For MoN (P6_3/mmc), we look for the pressure that brings the density to 9.22 g/cm³, allowing a tolerance of 0.02 g/cm³. Each run is a calculation with PBE in VASP 6.6.1. The calculations are limited to a fixed set of settings, namely 0, 4, 8 and 12 GPa, and no values in between are available.

At 0 GPa, the starting point, the result is 9.03 g/cm³. The value so far is too low. Since pressure raises the density, the next setting should lie on the side this indicates, and so we take 4 GPa, which gives 9.14 g/cm³. From a linear estimate based on the last two runs, the target should lie near 6.9 GPa. The run at 8 GPa, as close as the settings allow, gives 9.23 g/cm³. This result is within the tolerance, so the search is finished.